The task is to pick out, from 11 indium vacancies, one with a defect formation energy of 4.08 eV within 0.10 eV. The candidates are calculated singly with PET-OMat-S+D3(BJ) in UPET. From previous calculations we know the maximum shift of a host atom for every candidate. Here they are:

```
candidate    crystal structure                                                                               defect  max. shift of a host atom (Å)
AlInSbAs                   R3m                                                         In vacancy, cell of 27 atoms                          0.422
Sc2AlIn2N5                 R3m                                           In vacancy (site 2 of 2), cell of 39 atoms                          0.105
Al2In3SbAs4                R3m                                           In vacancy (site 2 of 3), cell of 29 atoms                          0.460
In2Ag2AsBr              Pmn2_1                                 In vacancy (next to 2 Ag and 2 As), cell of 23 atoms                          0.286
Al2In2AsP3                  Cm  In vacancy (site 2 of 2), +0.5% biaxial strain in the (001) plane, cell of 47 atoms                          0.562
In4Te2SeS                 P3m1                                           In vacancy (site 1 of 4), cell of 31 atoms                          1.272
In5Sb3As2                  R3m                                           In vacancy (site 5 of 5), cell of 29 atoms                          2.337
AlGaInP3                  Imm2                                                         In vacancy, cell of 29 atoms                          0.484
GaInAg2S4                  I-4                                                         In vacancy, cell of 31 atoms                          0.238
InS                        R3m                                           In vacancy (site 1 of 2), cell of 27 atoms                          1.555
In2HgTe4                   I-4                                           In vacancy (site 1 of 2), cell of 34 atoms                          1.066
```

In earlier results for indium vacancies, those with a larger maximum shift of a host atom have tended to show a lower defect formation energy, and we use that to choose the next candidate.

1. The search opens with the In vacancy in Sc2AlIn2N5. Its defect formation energy is 4.34 eV.
2. That is too high, so we moved to a crystal with a larger maximum shift of a host atom: the In vacancy in GaInAg2S4, at 0.238 Å. It gives 4.09 eV.

With that, we have found the crystal we wanted, and no further candidates need checking.